Search over strain along [0001] under uniaxial stress for a given volume per atom in Ge3N4 (P6_3/m)

PBE calculations in VASP 6.6.1 are used to find at which strain along [0001] under uniaxial stress the volume per atom of Ge3N4 (P6_3/m) equals 12.696 Å³, within 0.009 Å³. The accessible settings are limited to 0, +0.8, +1.6 and +2.4 %, and no intermediate values can be run.

The first run, at +0.8 %, gives 12.757 Å³. Physically, stretching a crystal usually gives it more volume. The value so far being too high, the next run uses 0 % and produces 12.695 Å³.

That result lies within the tolerance, so the search stops here after two runs. By interpolation, the setting for exactly 12.696 Å³ is about +0.013 %.